## A screen of crystals that contain aluminium by formation energy

Among 11 crystals that contain aluminium, one was sought with a formation energy of -0.98 eV/atom, within 0.03 eV/atom. The LDA calculations, run in GPAW, took one candidate at a time. The volume per atom of the candidates had been calculated before, and the values appear in the table below.

| candidate | structure | volume per atom (Å³) |
|---|---|---|
| AlMo6Sn | Pm-3 | 15.252 |
| AlGaNi2 | Heusler | 11.460 |
| Al2CuRu | P4/mmm | 12.748 |
| AlIn5Sb5P | Cm | 30.759 |
| Ti2NbAl10W3 | P4mm | 14.897 |
| Al2TeSe | P-6m2 | 26.719 |
| YAlO3 | P3m1 | 11.381 |
| AlGaPN | P3m1 | 15.212 |
| Al2InAsP2 | I-4m2 | 22.265 |
| Al3InB2N6 | P3m1 | 9.526 |
| TiAlRuW | F-43m | 14.152 |

Among crystals that contain aluminium, a larger volume per atom had mostly gone together with a higher formation energy in earlier results. The search made use of this.

The search began with AlGaNi2, which gave -0.57 eV/atom. Too high, and the search moved to a smaller volume per atom, choosing Al3InB2N6 (9.526 Å³), which gave -0.97 eV/atom. That was close enough to -0.98 eV/atom, so this crystal was the one the search had been looking for. It took two runs.